# Matching a target volume per atom in NbWO4 (Cmmm) by varying the biaxial strain in the (001) plane

The target is a volume per atom of 11.552 Å³ for NbWO4 (Cmmm), to within 0.020 Å³. Runs with PBE in VASP 6.6.1 at different values of the biaxial strain in the (001) plane are used to locate it. The available settings for this search are -0.8, 0, +0.8 and +1.6 %, so the answer has to be taken from these alone.

A first calculation at +1.6 % gives a value of 11.889 Å³. With the value too high, the choice of the next setting follows from the fact that stretching a crystal usually gives it more volume. Accordingly, 0 % is tried next, and it yields 11.649 Å³. From a straight line through the latest two values, the target falls at roughly −0.65 %. Running the nearest setting, −0.8 %, gives 11.543 Å³. The search is therefore complete after three runs.

The runs are gathered below in the order they were performed.

```
strain (%)  volume per atom (Å³)
1.6                       11.889
0                         11.649
−0.8                      11.543
```